### Picking a crystal by its density from crystals of three elements

Which of 13 crystals of three elements has a density of 2.295 g/cm³, within 0.300 g/cm³? The density is calculated with PBEsol in the unnamed code, one candidate at a time.

The mean atomic mass of each candidate is already known:

\begin{tabular}{lrr}
\hline
candidate & structure & mean atomic mass (u) \\
\hline
InAu6Bi5 & R32 & 195.1 \\
YSc3O6 & Pmn2\_1 & 32.0 \\
Cu2AgRh & P3m1 & 84.5 \\
LiGaSb & P6\_3/mmc & 66.1 \\
MnCrSb2 & Pnnm & 87.6 \\
LaZn3C2 & P6/mmm & 59.8 \\
HfGaNi & P-62m & 102.3 \\
GeSn3O8 & Pmmm & 46.4 \\
AlWN2 & P3m1 & 59.7 \\
Ge4SeS3 & R-3m & 58.2 \\
GaInSe3 & P6\_3/mmc & 84.3 \\
KClO3 & P2\_1/m & 24.5 \\
Co2AuSn & P4/mmm & 108.4 \\
\hline
\end{tabular}

Among crystals of three elements, a higher mean atomic mass has mostly gone with a higher density in earlier results, and the search uses this.

The calculation for LiGaSb, the first candidate, yields 5.417 g/cm³.

The value exceeds the target, so the next candidate has a lower mean atomic mass. YSc3O6, at 32.0 u, gives 4.907 g/cm³.

Since that is too high, KClO3, with a lower mean atomic mass of 24.5 u, is next. Result: 2.340 g/cm³.

It meets the target 2.295 g/cm³, and the search ends with this crystal.